Among 10 crystals that contain silver, which one has a Debye temperature of 218.5 K, within 8.0 K? PET-OMat-S calculations in UPET are run for one candidate at a time. The table below gives the volume per atom of every candidate. These values come from earlier calculations.

```
candidate,structure,volume per atom (Å³)
CdAg2PbTeS3,Cm,28.1
CsK3Ag2Bi2,Pm,39.8
AlAgS2,P3m1,18.7
NiAgSn2,P-3m1,20.4
CdAg2SnTe3S,Cm,32.2
GaInAg2Te4,Aem2,33.6
Ag5Sn,R32,18.8
Al5Cu4Ag,C2/m,14.8
LaZnAg,P-6m2,23.9
Co6AgIr,P-3m1,12.3
```

For crystals that contain silver, earlier results indicate that the Debye temperature is mostly lower where the volume per atom is larger. The search uses this to decide which candidate to try.

Starting with GaInAg2Te4 gives a Debye temperature of 155.6 K.

This is too low. The next candidate is CdAg2PbTeS3, whose volume per atom is smaller, at 28.1 Å³. It gives 163.2 K.

The result is below the target. LaZnAg has a smaller volume per atom (23.9 Å³) and is tried next. It gives 177.3 K.

Too low. Next is a crystal with a smaller volume per atom, NiAgSn2 at 20.4 Å³. Result: 222.1 K.

This crystal meets the target. Done.